## A search over crystals that contain niobium for a given mean nearest-neighbour distance

Using r2SCAN in the unnamed plane-wave code, the mean nearest-neighbour distance of 12 crystals that contain niobium is calculated one at a time until one comes to 1.9568 Å, within 0.0300 Å. For every candidate the mean atomic mass is already available, as shown in the following table.

```
candidate           mean atomic mass (u)
HfTaNbC3 (I4mm)                       81
TiTaNb2C4 (I-4m2)                     58
TaNbTe4Se4 (P2)                      110
ScNbPb2O6 (P4/mmm)                    65
NaNbH3O (P-1)                         22
RbLiTaNbO6 (R3m)                      46
NbRu4Mo (C2/m)                        99
NbB2 (P6/mmm)                         38
TiTaNb3Ru5 (Pm)                      101
HfNbCN (P2_1/m)                       74
ZrNbB4 (P6/mmm)                       38
MgTaNbO6 (P-42_1m)                    44
```

The choice was guided by earlier results for crystals that contain niobium, where those with a higher mean atomic mass mostly had a larger mean nearest-neighbour distance.

Starting with ZrNbB4, the result was 2.0369 Å. Since the result is above the target, I moved to a lower mean atomic mass and took NaNbH3O (22 u), which gave 1.9475 Å. That matches the target of 1.9568 Å within the tolerance, so this is the crystal I was looking for. It took two runs to find it.